Finding the pressure that gives In2TeSe (R3m) a wanted volume per atom

The task: find the pressure at which In2TeSe (R3m) has a volume per atom of 27.3 Å³, to within 0.4 Å³. Each run is an LDA calculation in CP2K. Keep in mind that runs can be done at 0, 2, 4 and 8 GPa and nowhere in between.

At 0 GPa, the first result is 31.1 Å³. The value is too high. Since pressure lowers the volume per atom, the next setting to try is 2 GPa, which gives 29.3 Å³. A straight line through the last two runs reaches the target at about 4.2 GPa. The nearest available setting is 4 GPa, which gives 28.1 Å³. We need to go further in the same direction. At 8 GPa, the result is 26.3 Å³. The target of 27.3 Å³ lies between the results for 4 GPa and 8 GPa, yet both miss the tolerance. We therefore report 4 GPa, the closer one, with 28.1 Å³. Drawing a line between the two results, we would reach the target near 5.8 GPa.